The density of crystals that contain germanium: locating a match

Among 14 crystals that contain germanium, which one has a density of 4.47 g/cm³ (within 0.30 g/cm³)? We compute candidates singly with PBEsol in GPAW 26.7.0.

The candidates and their known mean atomic masses:

<table>
<tr><th>candidate</th><th>mean atomic mass (u)</th></tr>
<tr><td>Si5Ge5PbC (Cm)</td><td>60.2</td></tr>
<tr><td>SiGeSnPb (Pmm2)</td><td>106.7</td></tr>
<tr><td>TiTaSiGe (Pmm2)</td><td>82.4</td></tr>
<tr><td>Ta2Ge (CdI2 type)</td><td>144.8</td></tr>
<tr><td>Si4GeSn2C5 (Pm)</td><td>40.2</td></tr>
<tr><td>MgGeN2 (P3m1)</td><td>31.2</td></tr>
<tr><td>MnFe2CoGe2 (P3m1)</td><td>61.8</td></tr>
<tr><td>BaSrZrGeO6 (F-43m)</td><td>48.5</td></tr>
<tr><td>ZrTi3Si2Ge2 (Pmm2)</td><td>54.5</td></tr>
<tr><td>HfSi5Ge3C3 (P3m1)</td><td>47.7</td></tr>
<tr><td>SiGe2 (Imm2)</td><td>57.8</td></tr>
<tr><td>CoPtSiGe (Pm)</td><td>88.7</td></tr>
<tr><td>Mg2Ge2N3Cl3 (R3)</td><td>34.2</td></tr>
<tr><td>Mn3Ge (Cu3Au type)</td><td>59.4</td></tr>
</table>

For crystals that contain germanium, earlier results link a higher mean atomic mass mostly to a higher density. We pick candidates with this in mind. First we compute CoPtSiGe and find a density of 10.71 g/cm³. The value lies above the target, so the next candidate has a lower mean atomic mass: MgGeN2 at 31.2 u, giving 4.31 g/cm³. With this the target 4.47 g/cm³ is reached, and this crystal is our answer. The search uses two runs.